## Pd3Pt5Si8 (Pm): the pressure required for a specified lattice parameter b

The aim was to find the pressure at which the lattice parameter b of Pd3Pt5Si8 (Pm) reached 3.5453 Å within 0.0010 Å. This was determined from PET-OMAD-S calculations in UPET 0.3.1. The grid of settings comprised 0, 1.5, 3 and 4.5 GPa only.

The first run, at 4.5 GPa, gave 3.5351 Å. The value obtained so far was too low. Since pressure usually shortens the lattice parameters, the next run used 3 GPa, which gave 3.5447 Å. With this result inside the tolerance, the search ended.